Using SevenNet at the SevenNet-0 level, we calculate the maximum zone-centre phonon frequency without LO shift of 9 crystals that contain germanium one at a time until a value of 321.9 cm⁻¹, within 30.0 cm⁻¹, is found.

The table below lists the previously known mean atomic mass of each candidate.

```
candidate            mean atomic mass (u)
TiNbGe4 (F222)                       71.9
HfSi2GeO8 (Cm)                       36.3
MgMnGe2N4 (Cm)                       35.1
Si5Ge (P2/m)                         35.5
SiGeSn2O8 (C2/m)                     38.8
GeCO4 (P2)                           24.8
Ni4Pt4Si7Ge (Pm)                     80.3
Ni3PtSi3Ge (Pm)                      66.0
GeSn2Te2Se (P2_1/m)                 107.4
```

For crystals that contain germanium, earlier data suggest that the maximum zone-centre phonon frequency without LO shift is mostly lower where the mean atomic mass is higher, which is used to direct the search. The first candidate, SiGeSn2O8, gives a maximum zone-centre phonon frequency without LO shift of 788.5 cm⁻¹. With the value too high, a higher mean atomic mass is sought, and Ni4Pt4Si7Ge (80.3 u) is selected. It returns 362.7 cm⁻¹. The result is above the target, so GeSn2Te2Se, with a higher mean atomic mass of 107.4 u, is calculated next and gives 165.7 cm⁻¹. On the basis of the results obtained and the rule guiding the search, the sought crystal is expected to have a mean atomic mass between 80.3 u and 107.4 u. None of the remaining untested candidates falls within this interval, and the search therefore ends without a match after three runs. The closest result was obtained for Ni4Pt4Si7Ge, at 362.7 cm⁻¹.